Pd2TeSe3 (P2_1): determination of the biaxial strain in the (010) plane required for a specified density

We require the biaxial strain in the (010) plane that brings the density of Pd2TeSe3 (P2_1) to 7.27 g/cm³ (tolerance 0.01 g/cm³). Runs were made with MACE 0.3.16 at the MACE-MPA-0 level. For this study, calculations are possible at 0, +0.8, +1.6 and +2.4 % and at no other setting.

The initial run was made at 0 % and gave 7.39 g/cm³. The result stands too high, and stretching a crystal usually lowers its density. On that basis +1.6 % is chosen next and gives 7.27 g/cm³. That is close enough to the target, and the search stops at this point.